Calculations with SevenNet-l3i5+D3(BJ) in SevenNet are performed on one candidate at a time to find which of 13 crystals of three elements has a formation energy of -0.586 eV/atom, within 0.090 eV/atom.

For all candidates the mean atomic mass is available beforehand, as given below.

```
candidate          mean atomic mass (u)
BiSb3Te6 (R3m)                      134
SbAsP2 (P1)                          65
GeSeS (Pc)                           61
NaLaS2 (I4_1/amd)                    57
CaMg4O5 (Immm)                       22
TiSnO4 (Cmmm)                        38
GaIn2N3 (Cc)                         57
CaIn2Te4 (I-4)                      111
YGaN2 (C2/m)                         47
AlInSe3 (Cm)                         76
HfSeS (P-3m1)                        97
SiGeO4 (Pmn2_1)                      27
Mg3ZnO4 (Pm-3m)                      25
```

Earlier results indicate that, within crystals of three elements, the formation energy mostly rises with the mean atomic mass: those with a higher mean atomic mass have a higher formation energy. The search was directed on this basis.

1. The first crystal examined is HfSeS, and its formation energy is -1.524 eV/atom.
2. The value is too low, and BiSb3Te6, having a higher mean atomic mass of 134 u, is therefore examined. It gives -0.169 eV/atom.
3. From a straight line through the last two points, the target is expected near a mean atomic mass of 123 u. Among those remaining, CaIn2Te4 (111 u) is nearest, and its calculation gives -0.587 eV/atom.

This crystal meets the target within the tolerance and is thus the one being looked for.